At what biaxial strain in the (001) plane does Fe13Co3 (P4/mmm) have a mean nearest-neighbour distance of 2.4748 Å, within 0.0010 Å? SevenNet-0 runs in SevenNet 0.13.0 are used to find out. Runs are possible only at -3, -1.5, 0, +1.5 and +3 %.

The first run, at -3 %, gives 2.4637 Å. Because stretching a crystal usually moves its atoms apart, a value that is too low calls for a move toward -1.5 %. There the result is 2.4657 Å. The last step went the right way but not far enough. Next comes +1.5 %, further on. It gives 2.4745 Å. That is within the tolerance of the target, so the search ends.